Calculations with LDA in CP2K determine the pressure that brings the mean nearest-neighbour distance of ZrSnS2 (R-3m) to 2.6863 Å within 0.0010 Å. Runs are possible only at 0, 0.5, 1 and 2 GPa.

First run at 0 GPa gives 2.7097 Å.
Current value: too high. Because pressure usually brings the atoms closer together, the search moves to 0.5 GPa and obtains 2.7034 Å.
By a straight line through the last two runs, the target lies at about 1.86 GPa. Run at 2 GPa, the nearest available: 2.6864 Å.
The search is complete after three runs, as this result lies within tolerance.